## Minimum direct gap of crystals of three elements: search for a set value

We seek, among 9 crystals of three elements, one whose minimum direct gap is 0.261 eV within 0.050 eV, calculating the minimum direct gap of one candidate at a time with WC in GPAW. Volume per atom of the candidates, from earlier calculations:

| candidate | volume per atom (Å³) |
|---|---|
| ScBN2 (P3m1) | 9.972 |
| Ba3PbO4 (Amm2) | 20.290 |
| ZnGeP2 (I-42d) | 19.787 |
| Al2CdS4 (spinel) | 19.248 |
| LiAlS2 (P3m1) | 19.645 |
| La2SeO2 (P-3m1) | 20.202 |
| SrZn2As2 (P-3m1) | 21.883 |
| Li3BrO (Pm-3m) | 12.559 |
| CdZnS2 (P6_3mc) | 21.823 |

Earlier results for crystals of three elements show that those with a larger volume per atom mostly have a smaller minimum direct gap. This guides the choice among the candidates.

1. For Ba3PbO4, the first candidate, the minimum direct gap is 2.336 eV.
2. Since the last result is too high, the next candidate has a larger volume per atom: SrZn2As2, at 21.883 Å³, giving 0.295 eV.

The result matches the target 0.261 eV, so this is the crystal looked for. The search stops after two runs.